We look for the share of As replaced by Sb at which the density of AlIn3As4 (P-43m) reaches 5.01 g/cm³, within 0.01 g/cm³, and answer this with MACE-MPA-0 calculations in MACE. We restrict the search to 0, 25, 50, 75 and 100 %, since the setup allows runs at these settings only.

The first run, at 100 %, gives 5.18 g/cm³. At the outermost setting the first run gives a value that is too high. The remaining candidates all lie on one side, and the next run, with 50 %, gives 5.10 g/cm³.

The direction is right and the step too small. We go on to 25 % and get 5.05 g/cm³. A straight line through the last two runs reaches the target at about 5 %. The nearest available setting is 0 %, and it gives 4.98 g/cm³. The search ends without a match. Settings 0 % and 25 % are neighbours and enclose 5.01 g/cm³, yet both miss the tolerance. Of the two, 0 % gives the closer value, 4.98 g/cm³, and a linear estimate places the target near 11 %.

The next table summarizes all runs described above, in the order in which we carried them out.

| share replaced (%) | density (g/cm³) |
|---|---|
| 100 | 5.18 |
| 50 | 5.10 |
| 25 | 5.05 |
| 0 | 4.98 |